**Tuning the in-plane stress of GeSnO2 (P4/nmm) by biaxial strain in the (001) plane**

The aim is to find the biaxial strain in the (001) plane at which GeSnO2 (P4/nmm) has an in-plane stress of 4.766 GPa, to within 0.600 GPa. The runs use LDA in CP2K 2026.2. We can only run the calculations at -3, -1.5, +1.5 and +3 %.

Run one is at +3 %. It gives 6.075 GPa. Our value is too high, and more stretching needs more tensile stress. The search therefore moves to −1.5 %, where we get −3.796 GPa. Between −1.5 % and +3 % the value crosses the target, so we place the next run at +1.5 %. The result is 3.276 GPa. Between the neighbouring settings +1.5 % and +3 % lies the target of 4.766 GPa, and neither result is within the tolerance. The nearest is +3 %, at 6.075 GPa. Linear interpolation between the two results places the target at roughly +2.3 %.